**Solving for pressure: the mean nearest-neighbour distance of CuRuWMo (Pmm2)**

For CuRuWMo (Pmm2), we search for the pressure at which the mean nearest-neighbour distance equals 2.6733 Å within 0.0020 Å. All runs use PET-MAD-S 1.6 in UPET. Only 0, 2.5, 5, 7.5 and 10 GPa are available as settings for the runs.

At 10 GPa, the first calculation yields 2.6475 Å. The current result is too low. We use the fact that pressure usually brings the atoms closer together and choose 5 GPa as the next setting. This run gives 2.6642 Å.

A linear estimate puts the target at about 2.3 GPa. The closest available setting is 2.5 GPa, which yields 2.6730 Å. That is close enough to the target 2.6733 Å, and the search ends. It takes three runs in total.